**Finding the biaxial strain in the (110) plane at which Ga4SbAsP2 (I-4) reaches a target mean nearest-neighbour distance**

Calculations with PET-MAD-S 1.6+D3(BJ) in UPET are used to find the biaxial strain in the (110) plane at which the mean nearest-neighbour distance of Ga4SbAsP2 (I-4) equals 2.392 Å to within 0.001 Å. Within this work, runs are possible at -0.8, 0, +0.8 and +1.6 % and at no other settings.

At +0.8 %, the first run yields 2.411 Å. It is known that stretching a crystal usually moves its atoms apart. With the present value too high, the next run therefore uses -0.8 %, which yields 2.392 Å. Here the tolerance is met, and the search stops after two runs in total.